### LiInO2 (I4_1/amd): solving for the pressure that yields a given minimum direct gap

The question here is at which pressure the minimum direct gap of LiInO2 (I4_1/amd) reaches 3.9 eV, within 0.1 eV. We answer it with rSCAN calculations in GPAW. We started from structures that had been relaxed with PBEsol. The settings available for a run are 0, 5, 10 and 20 GPa, and nothing in between.

At 0 GPa, the first calculation comes out at 3.2 eV. With the first run at the end of the range already too low, every remaining candidate lies on one side. The workflow picks 5 GPa and obtains 3.4 eV.

From the last two runs, a linear estimate lands at about 17.5 GPa. The closest setting we have is 20 GPa. There the value is 3.9 eV. That is close enough to 3.9 eV, and the search ends after three runs.

The runs described above are collected below in the order they were made.

```
pressure (GPa)	minimum direct gap (eV)
0	3.2
5	3.4
20	3.9
```